Search over biaxial strain in the (100) plane for a chosen density of SiGeO4 (Cc)

For SiGeO4 (Cc), the biaxial strain in the (100) plane that gives a density of 2.998 g/cm³, within 0.009 g/cm³, is sought with PBEsol calculations in GPAW 26.7.0. Available settings for runs: -1, 0, +1 and +2 %, and none in between.

Starting at 0 % gives 3.026 g/cm³. Because stretching a crystal usually lowers its density, a value that is too high points to +2 %. That setting gives 2.928 g/cm³. On a straight line through the last two points, the target lies at about +0.6 %. A run at the nearest setting, +1 %, gives 2.979 g/cm³. The target of 2.998 g/cm³ lies between the results for 0 % and +1 %, the two neighbouring settings, and is matched by neither within tolerance, so no setting is found. +1 % is closest, with 2.979 g/cm³. A linear estimate between them gives about +0.6 %.